**Screening crystals of space group P3m1 for a target elastic constant C12**

The question is which of 12 crystals of space group P3m1 has an elastic constant C12 of 35.8 GPa, within 2.0 GPa. The elastic constant C12 is calculated for one candidate at a time with PET-OMat-S+D3(BJ) in UPET.

The following table lists the previously calculated mean nearest-neighbour distance of each candidate.

```
candidate,mean nearest-neighbour distance (Å)
HgCdTe2,2.83
Si7SnC8,1.89
ZrSn2Se2S4,2.61
GaIn3TeSe3,2.66
Zn3TeS2,2.37
BaBeTe2,2.66
Al3Ga5Te8,2.58
Pt4SeS7,2.40
ZnCd2Te2Se,2.64
Hg2SeS,2.60
CdHgTeS,2.64
MgZn2CdSe2S2,2.42
```

For crystals of space group P3m1, earlier results show that a larger mean nearest-neighbour distance mostly goes with a lower elastic constant C12. This was used to guide the choice.

1. ZnCd2Te2Se was calculated first and gives 32.6 GPa.
2. As the result is below the target, Hg2SeS was chosen next for its smaller mean nearest-neighbour distance (2.60 Å). This gives 44.4 GPa.
3. The value is too high. A candidate with a larger mean nearest-neighbour distance, ZrSn2Se2S4 at 2.61 Å, was calculated next and yields 36.8 GPa.

This crystal meets the tolerance and is the one that was looked for.